The volume per atom of crystals that contain phosphorus and the choice of one crystal to match a target

We searched among 10 crystals that contain phosphorus for one with a volume per atom of 18.074 Å³, within 0.800 Å³, calculating the volume per atom of one candidate at a time with rev-vdW-DF2 in Quantum ESPRESSO. Before any runs were made, the mean atomic mass of every candidate was available, and the table listed it.

\begin{tabular}{lrr}
\hline
candidate & structure & mean atomic mass (u) \\
\hline
CdGePCl & P3m1 & 62.87 \\
Ga3B3P2N4 & P3m1 & 29.96 \\
BP & wurtzite & 20.89 \\
AlB7P8 & Pmm2 & 21.90 \\
PCl3 & P6\_3 & 34.33 \\
ScTaP2Cl2 & P-6m2 & 59.79 \\
PI3 & P6\_3 & 102.92 \\
LiPO3 & R3m & 17.18 \\
In2B2PN3 & Pmm2 & 40.53 \\
PBr3 & P6\_3 & 67.67 \\
\hline
\end{tabular}

The choice was guided by earlier results for crystals that contain phosphorus: among them, a higher mean atomic mass mostly came with a larger volume per atom.

The first candidate was Ga3B3P2N4, whose volume per atom came out as 12.057 Å³. The value lay below the target, so the search moved to a higher mean atomic mass. For In2B2PN3, with 40.53 u, the calculation gave 15.363 Å³. Since the value was below the target, the search moved to a higher mean atomic mass with ScTaP2Cl2, at 59.79 u, which gave 19.196 Å³. After three runs, the search was stopped. The results gathered and the guiding rule placed the mean atomic mass of the wanted crystal between 40.53 u and 59.79 u, but no remaining candidate had a value there. Of the crystals computed, ScTaP2Cl2 came closest, with 19.196 Å³.